# A search of crystals that contain antimony for a prescribed Young's modulus

Among 8 crystals that contain antimony, we seek a crystal whose Young's modulus equals 45 GPa to within 2 GPa. Candidates are calculated one after the other with MACE-MPA-0, using MACE.

The following table lists the candidates together with their mean nearest-neighbour distance, taken from earlier calculations.

| candidate | mean nearest-neighbour distance (Å) |
|---|---|
| GaBSbP (P3m1) | 2.181 |
| In6Sb2P3N (P3m1) | 2.533 |
| Al8In2Sb4AsP5 (Cm) | 2.462 |
| AlSb (NiAs type) | 2.871 |
| AlGaSbP (P222_1) | 2.474 |
| Sr2Pd4SbAs2P (P4mm) | 2.703 |
| Al4SbAs3 (P-43m) | 2.508 |
| Fe2BSb (P2_1) | 2.166 |

The selection relies on a trend found earlier for crystals that contain antimony: a larger mean nearest-neighbour distance mostly accompanies a lower Young's modulus. The first calculation, for Sr2Pd4SbAs2P, yields a Young's modulus of 69 GPa. Too high a result calls for a larger mean nearest-neighbour distance. The candidate AlSb, at 2.871 Å, gives 44 GPa. The crystal thus meets the target of 45 GPa, and no further candidate is examined.